### The pressure needed for a chosen volume per atom in ZnSnO2 (P4mm)

For ZnSnO2 (P4mm), which pressure brings the volume per atom to 15.99 Å³, within 0.06 Å³? We calculate it with SevenNet-l3i5+D3(BJ), using SevenNet 0.13.0. Only 0, 0.5, 1, 1.5 and 2 GPa are possible settings for a run here.

We start at 0 GPa and get 16.43 Å³.

The value so far is too high. Since pressure lowers the volume per atom, the next setting to try is 0.5 GPa, and it gives 16.01 Å³. The result matches 15.99 Å³ within the tolerance, which ends the search after two runs.